Which biaxial strain in the (0001) plane gives the wanted in-plane stress for ZrWSeS3 (P3m1)

At which biaxial strain in the (0001) plane does the in-plane stress of ZrWSeS3 (P3m1) equal 3.53 GPa, within 0.50 GPa? Calculations with PBE+D3(BJ) in VASP 6.6.1 settle it. Settings are fixed in advance. They are -2.4, -1.2, +1.2 and +2.4 %, and runs are possible at these only.

First run: at +2.4 %, the value is 4.94 GPa. So far the result is too high. Since more stretching needs more tensile stress, the search moves to +1.2 %. That run gives 2.57 GPa. +1.2 % and +2.4 % are neighbouring settings. The target of 3.53 GPa lies between their results. Neither result is within the tolerance. The closest is +1.2 %, at 2.57 GPa. A straight line between the two results reaches the target at about +1.7 %.